Goal: among 15 crystals of space group Amm2, find one whose density of states near the Fermi level is 0.68 states/eV per atom within 0.02 states/eV per atom. Calculations use PBE in ABINIT, one crystal at a time.

Known values of the mean atomic mass for the candidates:

```
candidate    mean atomic mass (u)
ZrWSi4                      64.57
HfWSi4                      79.11
Zr2HfAl3Ni3                 68.66
Ta2MoCN2                    82.98
ZrTiSi4                     41.91
MnCoB2                      33.87
TiWSi4                      57.34
ZrHf3N2                    109.12
VWSi4                       57.85
CrCoB2                      33.14
FeCoB2                      34.10
ZrSiGe2                     66.14
TiTaSi4                     56.86
NbWSi4                      64.85
WMoO5                       51.40
```

Earlier results for crystals of space group Amm2 show that a higher mean atomic mass mostly goes with a lower density of states near the Fermi level. This guides the choice.

We calculate CrCoB2 first and get 0.83 states/eV per atom.

Too high. Next is WMoO5, whose mean atomic mass is higher, at 51.40 u. The result is 0.34 states/eV per atom.

The linear estimate is a mean atomic mass of about 38.73 u. The closest remaining candidate is ZrTiSi4, at 41.91 u, which gives 0.24 states/eV per atom.

ZrTiSi4 goes the wrong way, against the rule of thumb. The mean atomic mass alone does not decide the result. Since the result is too low, the next candidate has a lower mean atomic mass: MnCoB2, at 33.87 u, giving 0.68 states/eV per atom.

This is the crystal we wanted. We stop here.